Calculations with r2SCAN in VASP are used to determine the strain along [0001] under uniaxial stress at which AlInAs2 (R3m) has a density of 4.818 g/cm³, within 0.004 g/cm³. Calculations are available only at -3, -2, -1 and 0 %, so the question can be answered only for these settings.

A first calculation is made at 0 % and gives 4.739 g/cm³.

As the result is too low and stretching a crystal usually lowers its density, the search moves to -2 %. That run gives 4.792 g/cm³.

Drawing a straight line through the two most recent results puts the target near -3.0 %. The closest setting that can be used, -3 %, yields 4.819 g/cm³.

The result is close enough to the target value of 4.818 g/cm³, so the search ends after three runs.